The aim is to determine at which share of Ge replaced by Si the formation energy of PdWGe (P-62m) reaches -0.0703 eV/atom, within 0.0100 eV/atom. This is addressed with calculations at the LDA level in VASP 6.6.1. Calculations are available only at 0, 33.3, 66.7 and 100 %.

Initially, a run is made at 0 %. It returns 0.0333 eV/atom.
A value that is too high at the very edge of the range leaves only one direction open. Accordingly, 66.7 % is tried next, with a result of -0.1566 eV/atom.
The last two results, joined by a straight line, point to about 36 %. The nearest available setting is used, at 33.3 %, and gives -0.0720 eV/atom.
With this result inside the tolerance, the search is complete after three runs.